The task was to find a crystal with a substitution energy of 2.4 eV, within 0.4 eV, among 16 gold-doped crystals. Calculations used r2SCAN in the unnamed code, one crystal after another. The table shows the distance to the site's neighbours of the candidates, as found in earlier calculations.

| candidate | crystal structure | defect | mean distance to neighbours (Å) |
|---|---|---|---|
| Cd6Se5S | R3 | Au-doped, cell of 24 atoms | 2.585 |
| Ca3Ag3SbAs2 | P-62m | Au-doped, cell of 54 atoms | 3.176 |
| FeNi3 | Cu3Au type | Au-doped, cell of 32 atoms | 2.572 |
| Bi2SeO2 | I4/mmm | Au-doped, cell of 25 atoms | 2.548 |
| Cd3Hg3Te4Se2 | Cm | Au-doped, cell of 24 atoms | 2.709 |
| Pd2Si | Pnma | Au-doped, cell of 24 atoms | 2.500 |
| CdCuAgSiTe4 | I-4 | Au-doped, cell of 40 atoms | 2.755 |
| In | I4/mmm | Au-doped, cell of 32 atoms | 3.233 |
| MgZn6Te2Se5 | R3m | Au-doped, cell of 42 atoms | 2.678 |
| MgIn4HgS8 | F-43m | Au-doped, cell of 56 atoms | 2.473 |
| Zr5CuPb3 | P6_3/mcm | Au-doped, cell of 36 atoms | 2.834 |
| Pt3Ru2 | R-3m | Au-doped, cell of 35 atoms | 2.809 |
| ZrO2 | P4_2/nmc | Au-doped, cell of 48 atoms | 2.005 |
| MgSiO3 | R-3 | Au-doped, cell of 70 atoms | 2.251 |
| VIr3 | I4/mmm | Au-doped, cell of 32 atoms | 2.763 |
| CuAgHgSiSe4 | I-4 | Au-doped, cell of 32 atoms | 2.622 |

The choice followed earlier results for gold-doped crystals. In these, the substitution energy was mostly lower where the distance to the site's neighbours was larger. First came Au-doped MgZn6Te2Se5. Its substitution energy was 1.6 eV. The value fell short, so we moved to a smaller distance to the site's neighbours. Au-doped Cd6Se5S, at 2.585 Å, gave 2.5 eV. This was the crystal we were looking for. The search stopped.